The electron affinity of Si (diamond) was calculated with CP2K 2026.2 at the rev-vdW-DF2 level for several values of the thickness of a hydrogen-capped film with (110) faces, until a value of 3.573 eV was reached within 0.020 eV. Runs can be performed only at the settings 5.8, 9.7, 13.6 and 17.4 Å, and no intermediate values are accessible.

The search was started at 5.8 Å, where 3.263 eV was found.
The first run was performed at an end of the range of settings and fell short of the target. The remaining candidates therefore lay on one side only, and the calculation was repeated with 9.7 Å, giving 3.562 eV.
This is within the tolerance, and the search was therefore ended.